Goal: find which of 11 crystals that contain europium has a maximum atomic spin moment of 6.65 μB, within 0.01 μB. The maximum atomic spin moment is calculated for one candidate at a time with PBE+U in VASP 6.6.1. Each candidate and its volume per atom, computed earlier:

| candidate | structure | volume per atom (Å³) |
|---|---|---|
| CaEu2Ga3Si3 | P6_3/mmc | 22.8 |
| Eu2Cu5Si8 | P-3m1 | 17.1 |
| Eu2Ni2Sn | P4/mbm | 22.5 |
| EuCo6Ge6 | Cmcm | 13.8 |
| Eu4LuHg24 | I-43m | 27.0 |
| Li4Eu7Hg4Ge10 | Cmmm | 23.7 |
| Eu2Mn2CoSi5 | Ibam | 16.6 |
| La2EuTe4 | I-42d | 33.2 |
| Eu3Pd20As6 | Fm-3m | 17.5 |
| EuZn3Al7 | R-3c | 18.4 |
| EuCoGe | Pnma | 19.0 |

Guide for the choice: in earlier results for crystals that contain europium, volume per atom and maximum atomic spin moment mostly rise together, a larger volume per atom with a larger maximum atomic spin moment. Starting with Eu2Ni2Sn: 6.75 μB. Since the value is too high, EuCo6Ge6 is tried next for its smaller volume per atom of 13.8 Å³. It gives 6.66 μB. This is the crystal sought, and the search ends.